# Finding the thickness of a film with (001) faces at which VC (rock salt) reaches a set surface energy

Question: at which thickness of a film with (001) faces does the surface energy of VC (rock salt) reach 1.292 J/m², within 0.006 J/m²? I answer it with r2SCAN calculations in GPAW 26.7.0. I can only run the calculations at 4.1, 10.3, 16.5 and 22.6 Å.

At 10.3 Å the first run gives 1.327 J/m². That is too high, and one run does not tell me which way to move, so I try 22.6 Å next. It gives 1.275 J/m².

The target lies between the results at 10.3 Å and 22.6 Å, so I run 16.5 Å next, between the two. Result: 1.291 J/m². The result matches the target of 1.292 J/m² closely enough, so I end the search.

Table of all runs so far, in the order made:

```
thickness (Å)	surface energy (J/m²)
10.3	1.327
22.6	1.275
16.5	1.291
```